For HfSn2SeS5 (single layer), the aim is a lattice parameter a of 3.923 Å within 0.010 Å. The share of S replaced by Te is varied, and each setting is calculated with PBE in the unnamed code. The calculations are restricted to the following settings: 0, 40, 60, 80 and 100 %.

A first calculation at 40 % gives a value of 3.727 Å. The value is below the target. Since one run alone does not indicate the direction, we try 60 %, which gives 3.821 Å. Based on a linear estimate through the last two runs, the target should lie at about 82 %. At 80 %, the nearest available setting, the result is 3.850 Å. The change was in the right direction but too small, so we go on to 100 % and obtain 3.927 Å. The search is therefore complete after four runs.